For LiO (P6_3/mmc) I look for the share of O replaced by S that brings the formation energy to −1.23 eV/atom, give or take 0.03 eV/atom, using PBE in VASP. I can only run the calculations at 0, 25, 50, 75 and 100 %.

At 0 % the first run gives −1.44 eV/atom. Result of the first run too low, and that run used the extreme setting at its end of the range. So I can only move one way. 25 % gives −1.23 eV/atom. This is close enough to −1.23 eV/atom, and the search ends.